The task is to find the strain along [010] under uniaxial stress at which MgCdSeS (Pmm2) has a uniaxial stress of −0.3 GPa. A deviation of 0.1 GPa is allowed. Each run uses PBEsol in VASP 6.6.1. The runs are limited to -1, -0.5, +0.5 and +1 %.

We start at +1 %. The result is 0.5 GPa. Our value is too high. It is known that more stretching needs more tensile stress. This points to +0.5 % as the next setting. With +0.5 %, the value is 0.2 GPa. Draw a straight line through the last two results. It meets the target near −0.33 %. The closest setting we can use is −0.5 %, which gives −0.2 GPa. This value is close enough to the target. No further runs are needed.